Finding a given effective electron mass within crystals that contain strontium

Target: an effective electron mass of 0.30 mₑ, within 0.02 mₑ. Candidates: 9 crystals that contain strontium. Method: vdW-DF-cx in SIESTA 5.4.2, one candidate per run. All calculations use structures previously relaxed with PBEsol. The table lists the band gap for each candidate, taken from earlier calculations.

\begin{tabular}{lrr}
\hline
candidate & structure & band gap (eV) \\
\hline
Ba2SrZr3O9 & Pmm2 & 3.2 \\
Ba2SrTi3O9 & Pm & 2.0 \\
Ba2SrSn3O9 & P4/mmm & 0.7 \\
Ba2SrCaTi4O12 & I4/mmm & 1.8 \\
Ba2SrHf3O9 & Pmm2 & 3.6 \\
Sr2GaSbO6 & P4/mcc & 1.1 \\
BaSrZr2O6 & I-42m & 3.5 \\
Sr2HfPbO6 & P4/mmm & 0.7 \\
Sr2ScBiO6 & C2/c & 1.8 \\
\hline
\end{tabular}

The choice draws on earlier results for crystals that contain strontium: there, a larger band gap usually comes with a larger effective electron mass. The first run, on Ba2SrCaTi4O12, yields 0.55 mₑ. This is too high, so the next candidate has a smaller band gap: Ba2SrSn3O9, at 0.7 eV. It gives 0.15 mₑ. A linear estimate gives a band gap of about 1.1 eV for the target. Among those left, Sr2GaSbO6 with 1.1 eV is closest, and its value is 0.29 mₑ. This crystal fits the target, and no further candidates are needed.